Among 11 crystals that contain iron, we look for one with a volume per atom of 11.2 Å³, within 0.2 Å³. The volume per atom is calculated for one candidate at a time with optB86b-vdW in VASP 6.6.1.

Each candidate comes with a known mean atomic mass, as listed here.

\begin{tabular}{lr}
\hline
candidate & mean atomic mass (u) \\
\hline
FeNiGe (P6\_3/mmc) & 62.4 \\
MnFeCo6 (P4/mmm) & 58.0 \\
FeNi (CsCl type) & 57.3 \\
FeN (I4/mmm) & 34.9 \\
FeCo2Pd (P2/m) & 70.0 \\
Fe2Co (Fmmm) & 56.9 \\
NbAlFe2 (Heusler) & 57.9 \\
NbFeTe2Se2 (P-6m2) & 93.6 \\
FeNiPt2 (P4/mmm) & 126.2 \\
Zr2FePd3 (R-3m) & 92.9 \\
MnFePt6 (P4/mmm) & 160.2 \\
\hline
\end{tabular}

Earlier results for crystals that contain iron show that those with a higher mean atomic mass mostly have a larger volume per atom as well. This trend guides the choice among the candidates. The first candidate is FeNiGe, whose volume per atom comes out at 12.0 Å³. This is too high, so the next candidate should have a lower mean atomic mass: Fe2Co, with 56.9 u. It gives 11.2 Å³. This is close enough to the target of 11.2 Å³, so this crystal is the one the search was looking for, found after two runs.